Task: find the strain along [001] under uniaxial stress at which the volume per atom of Al2O3 (C2/m) reaches 9.720 Å³, within 0.007 Å³. Calculations with PBE in SIESTA answer this. At -2, -1, 0, +1 and +2 % a run is possible, and at no other setting.

The first run, at 0 %, gives 9.657 Å³. The value so far is too low. Since stretching a crystal usually gives it more volume, the next setting is +2 %. It gives 9.720 Å³. Here the search ends, since the result is within the tolerance.